Calculations with PET-OMat-S in UPET 0.3.1 were made one candidate at a time to find which of 11 crystals that contain titanium had a density of 3.528 g/cm³, with a tolerance of 0.100 g/cm³. The table below lists the mean atomic mass of the candidates, which was known before the search began.

```
candidate,structure,mean atomic mass (u)
TiWC2,R-3m,63.93
TiTaAl3Co3,P-4m2,60.82
Ti2SnPb3O9,Cmmm,65.34
Zr2TiMoSi8,P2,45.91
TiAlAg2,Cmcm,72.65
TiNbV2N4,P3m1,37.34
MgTi2O5,Cmcm,25.00
TiNbAl3Co3,P-4m2,49.81
TiAg,P4/nmm,77.87
Ti3WSi2Ge2,Pm,66.11
HfTiAl3C4,P-6m2,39.48
```

In choosing among the candidates, use was made of earlier results for crystals that contain titanium: those with a higher mean atomic mass had mostly shown a higher density.

1. For TiWC2, the first candidate, the density was 10.286 g/cm³.
2. This was too high, so a crystal with a lower mean atomic mass was taken next: TiNbV2N4, whose mean atomic mass was 37.34 u. It gave 5.532 g/cm³.
3. A straight line through the two most recent results met the target at a mean atomic mass of about 26.13 u. Since MgTi2O5 came nearest with 25.00 u, it was taken next and gave 3.552 g/cm³.

This crystal matched the target, and the search was complete after three runs.